Among 10 crystals that contain oxygen, the aim was to find one with a mean nearest-neighbour distance of 2.1437 Å within 0.0100 Å. The mean nearest-neighbour distance was calculated for one candidate at a time with PBEsol in VASP 6.6.1.

The search was guided by the known mean atomic mass of each candidate, given in the table below.

```
candidate	structure	mean atomic mass (u)
Sc2Hf2O7	Fd-3m	51
NaLiNb2O6	R32	31
ZnCd5O6	P31m	60
BaFeO3	P6_3/mmc	48
RuSiO4	I4_1md	32
CsPd2O3	R-3m	66
BaSrIr2O6	P4/mmm	71
CrWAsO	P4/nmm	82
ScGaSi2O7	C2	26
Y3ReO8	Cmcm	48
```

Among crystals that contain oxygen, earlier results showed that the mean nearest-neighbour distance was mostly larger where the mean atomic mass was higher, and candidates were chosen accordingly.

1. For RuSiO4, the first crystal calculated, the result was 1.8041 Å.
2. The next candidate, BaSrIr2O6, was chosen for its higher mean atomic mass of 71 u, because the previous value was too low. It gave 2.1490 Å.

This crystal was therefore the one sought, and the search ended.